Among 10 crystals that contain carbon, find one with a density of 9.3 g/cm³ (tolerance 0.3 g/cm³). Calculations: PBEsol in VASP 6.6.1, one candidate per run.

The mean atomic mass is already known for each candidate:

| candidate | structure | mean atomic mass (u) |
|---|---|---|
| YH3C3O6 | R3m | 17.2 |
| NbGaCS | R3m | 51.7 |
| HfTiMo2CN3 | P3m1 | 59.0 |
| La2C3 | I-43d | 62.8 |
| ZrTaCN | P4/mmm | 74.5 |
| Si3C5 | P3m1 | 18.0 |
| Ti7C2N5 | C2/m | 30.7 |
| TiNbPC | R3m | 45.9 |
| Hf4Ti4CN7 | Amm2 | 63.5 |
| HfNb3C4 | Pm-3m | 63.2 |

Going by past results for crystals that contain carbon, those with a higher mean atomic mass mostly show a higher density, and the candidate is chosen accordingly.

NbGaCS goes first and gives a density of 6.4 g/cm³. As the value fell short of the target, ZrTaCN, whose mean atomic mass is higher at 74.5 u, was calculated next and gave 10.8 g/cm³. Linear estimate: the target sits at a mean atomic mass near 66.7 u. Of the remaining candidates, Hf4Ti4CN7 (63.5 u) is closest, giving 10.0 g/cm³. Joining the last two results by a straight line, the target falls at a mean atomic mass of about 53.9 u. Next is HfTiMo2CN3, at 59.0 u: 9.5 g/cm³. That is the one, so no further candidates need to be checked.